## BeTe (wurtzite): in-plane stress against biaxial strain in the (0001) plane

At what biaxial strain in the (0001) plane does the in-plane stress of BeTe (wurtzite) reach -2.0 GPa, within 0.2 GPa? To be settled by PET-MAD-S 1.6 calculations in UPET 0.3.1. Possible settings for the runs: -1.5, -0.75, +0.75 and +1.5 % only.

The first calculation, at +1.5 %, comes out at 1.9 GPa. As the value is too high and more stretching needs more tensile stress, the search moves to -0.75 %. This gives -1.0 GPa. Drawing a straight line through the last two points puts the target near -1.53 %. The closest setting on offer is -1.5 %. Result: -2.1 GPa. Inside the tolerance, so search finished. Total: three runs.

All runs described above are listed below in the order in which they were made.

| strain (%) | in-plane stress (GPa) |
|---|---|
| 1.5 | 1.9 |
| -0.75 | -1.0 |
| -1.5 | -2.1 |